Finding the biaxial strain in the (111) plane at which LiCl (rock salt) reaches a set minimum direct gap

The task is to find the biaxial strain in the (111) plane at which LiCl (rock salt) has a minimum direct gap of 6.920 eV, within 0.020 eV. The runs use r2SCAN in Quantum ESPRESSO. The crystal structures were relaxed beforehand with another method, PBEsol. Results can be obtained for 0, +1, +2 and +3 %, and for no other settings.

To begin, 0 % is tried, giving 7.393 eV. At the outermost setting the value was already too high. The remaining settings therefore all lie on one side, and +1 % comes next, giving 7.233 eV. Next comes +3 %, the available setting nearest to +3.0 %, where a straight line through the last two runs reaches the target. It gives 6.928 eV. Here the result meets the target of 6.920 eV within the tolerance, and the search is finished.